Using SevenNet-l3i5 in SevenNet, we went through 13 crystals that contain titanium one candidate at a time, looking for one with a maximum zone-centre phonon frequency without LO shift of 522.9 cm⁻¹, within 20.0 cm⁻¹.

For reference, the table below lists the volume per atom of each candidate, taken from earlier calculations.

| candidate | volume per atom (Å³) |
|---|---|
| Ti2RuMo (P4/mmm) | 15.14 |
| ZrTiPb2O6 (Fm-3m) | 13.64 |
| Ti2CuRu (P4/mmm) | 14.79 |
| KScTi2O6 (P4/mmm) | 11.63 |
| Ti3NbO8 (C222) | 12.21 |
| TiO2 (P4_2/nmc) | 10.15 |
| TiCoRuSi6 (Imm2) | 14.59 |
| Sc3Ti2N3O4 (I-4m2) | 11.43 |
| Ba3Ti2TaO9 (Cmmm) | 13.60 |
| Ti2PtRh (P4/mmm) | 15.62 |
| TiMnGa2 (Cmmm) | 14.40 |
| HfTi2CN2 (P-3m1) | 10.62 |
| HfTi2NbSi8 (Amm2) | 15.04 |

Earlier results for crystals that contain titanium show that those with a larger volume per atom mostly have a lower maximum zone-centre phonon frequency without LO shift, and we use this to guide the choice among them.

1. For TiO2, the first candidate, we obtain 619.8 cm⁻¹.
2. The result exceeds the target, which points to a larger volume per atom. We therefore take HfTi2CN2 (10.62 Å³) and obtain 524.7 cm⁻¹.

The result falls within the tolerance, so this is the crystal the search was after.